In this exercise, the share of Ge replaced by Sn is varied until the Young's modulus of SiGe3O8 (P2/m) equals 274 GPa within 5 GPa. The values are calculated with PBE using the unnamed plane-wave code. The admissible settings for a run are 0, 33.3, 66.7 and 100 %. No other values can be treated.

The calculation at 0 %, our starting point, gives 342 GPa. The first run was made at the extreme setting, and the value obtained is too high. Only settings on one side remain, so 33.3 % is taken next. It gives 306 GPa. From a linear estimate based on the last two runs, the target should be reached at about 63 %. The run at 66.7 %, the nearest possible setting, gives 277 GPa. This agrees with the target within the tolerance, and the search concludes.